Here the aim was a formation energy of -0.6820 eV/atom, within 0.0400 eV/atom, among 10 crystals that contain molybdenum. Each candidate was calculated in turn at the LDA level in SIESTA 5.4.2. Below, the candidates are listed together with their mean nearest-neighbour distance, taken from earlier calculations.

| candidate | structure | mean nearest-neighbour distance (Å) |
|---|---|---|
| MoSeS | P-6m2 | 2.46 |
| VReMo2S8 | Pmm2 | 2.36 |
| CuMo | WC type | 2.63 |
| Ni6MoSn | Pmm2 | 2.47 |
| Mn2MoSi | Heusler | 2.47 |
| WMoO4 | Cmmm | 1.95 |
| MoSnSe4 | P2/m | 2.56 |
| TiMoSe2S2 | P3m1 | 2.44 |
| Mo3P2C | R32 | 2.32 |
| NbW2MoSe8 | Pmm2 | 2.54 |

Among crystals that contain molybdenum, a larger mean nearest-neighbour distance has mostly gone with a higher formation energy in earlier results. The search was guided by this relation.

With TiMoSe2S2 as the first candidate, the formation energy is -1.0808 eV/atom. The result falls short of the target. Moving to a larger mean nearest-neighbour distance, we calculated NbW2MoSe8 (2.54 Å) and obtained -0.6571 eV/atom. The search among crystals stopped here, with the sought crystal identified after two runs.